The task is to find, among 10 single layers, a crystal with a band gap of 1.10 eV, to within 0.10 eV. Each candidate is calculated separately with PBE+D3 in Quantum ESPRESSO. For every candidate, the mean nearest-neighbour distance is already known from earlier calculations. Here they are.

```
candidate  mean nearest-neighbour distance (Å)
CdCl2                                   2.6640
SnS2                                    2.5913
SrPbPI                                  2.9998
HgGeCl6                                 2.3853
CdBr2                                   2.8056
GeS2                                    2.2554
Al2SeS                                  2.3921
SrPbPCl                                 2.8395
AlB3N4                                  1.5005
SrPbPBr                                 2.9142
```

Among single layers, a larger mean nearest-neighbour distance has mostly gone with a smaller band gap in earlier results. This helps us decide which candidate to try. The search opens with Al2SeS, whose band gap turns out to be 2.04 eV. That is too high, so next we pick a crystal with a larger mean nearest-neighbour distance: CdBr2, at 2.8056 Å. It gives 3.25 eV. For CdBr2 the value went the wrong way, although the rule of thumb said otherwise. The mean nearest-neighbour distance alone does not decide the outcome, and we continue. We are above the target, so the next crystal should have a larger mean nearest-neighbour distance. SrPbPI fits, with 2.9998 Å, and gives 1.08 eV. The result lies within the tolerance, so we have found the crystal we wanted after three runs.